Matching a wanted Fermi velocity within a set of crystals of space group P4/mmm

We looked for a crystal with a Fermi velocity of 2.72 ×10⁵ m/s, within 0.20 ×10⁵ m/s, among 10 crystals of space group P4/mmm. Each candidate was calculated in turn with TPSS in VASP 6.6.1. Relaxation of the crystal structures had been carried out earlier, with PBEsol. The values of the mean atomic mass, known in advance for each candidate, are collected below.

```
candidate,mean atomic mass (u)
HfNbN2,74.9
Nb2CuRu,87.6
InCuPb2,148.2
Ti2CuRu,65.1
Ti2RuMo,73.2
Sc2ZnPb,90.6
FeNi,57.3
Mg2AgPt,87.9
Fe2CoNi,57.3
Mn2FePd,68.0
```

For crystals of space group P4/mmm, earlier work had found that the Fermi velocity tended to be higher when the mean atomic mass was higher. This served as a guide in choosing candidates.

The first crystal calculated was InCuPb2. Its Fermi velocity came out at 9.81 ×10⁵ m/s. As the value was above the target, HfNbN2 was calculated next, having a lower mean atomic mass, 74.9 u. It gave 8.56 ×10⁵ m/s. This was too high, so a crystal with a lower mean atomic mass was taken next: Fe2CoNi, whose mean atomic mass was 57.3 u. It gave 2.45 ×10⁵ m/s. The value lay below the target. The next candidate therefore had a higher mean atomic mass: Ti2CuRu, with 65.1 u, which gave 2.71 ×10⁵ m/s. This crystal was therefore the one sought, and the search ended after four runs.